Using the share of Cd replaced by Mg to bring the band gap of CdTe (zinc blende) to a wanted value

The task in this exercise is to find the share of Cd replaced by Mg that brings the band gap of CdTe (zinc blende) to 1.2 eV, to within 0.1 eV, using r2SCAN as implemented in VASP. Calculations are available only at the following settings: 0, 25, 50, 75 and 100 %.

Starting at 50 %, the calculation yields 2.0 eV. The value is too high, but one result does not show the direction. A second run at 25 % gives 1.6 eV. Continuing in the same direction to 0 % gives 1.2 eV. This is within the tolerance, so the search ends.